Searching crystals that contain cobalt for a wanted Debye temperature

The goal is to find, among 10 crystals that contain cobalt, one with a Debye temperature of 421 K to within 10 K. We compute the Debye temperature candidate by candidate, using SevenNet-l3i5 in SevenNet. What we have to start with is the mean atomic mass of each one:

| candidate | mean atomic mass (u) |
|---|---|
| LaCo3Si2 (P6/mmm) | 61.98 |
| MnCo4Ni3 (P-4m2) | 58.34 |
| MnCoB2 (Amm2) | 33.87 |
| Cr3FeCoMoB4 (Pm) | 41.00 |
| Al4CoNiPd2 (I4mm) | 54.80 |
| CoAg4PdSn2 (Pm) | 104.28 |
| Cr2FeCoMo2B4 (P2/m) | 45.39 |
| Ti2NbCo8W (Pmm2) | 70.33 |
| Al3CoNiRu (P-3m1) | 49.94 |
| Hf6Co3NiSi6 (Cm) | 92.18 |

So for crystals that contain cobalt, earlier results say the mean atomic mass and the Debye temperature mostly move in opposite directions. A higher mean atomic mass tends to mean a lower Debye temperature, and we pick on that basis.

Starting with CoAg4PdSn2, we get a Debye temperature of 181 K. This undershoots. The search turns to Ti2NbCo8W, whose mean atomic mass is lower at 70.33 u. The result is 394 K. From a straight line through the last two results, we'd want a mean atomic mass around 66.03 u. That points to LaCo3Si2 (61.98 u), with a result of 417 K. This is the crystal that meets 421 K, and we stop.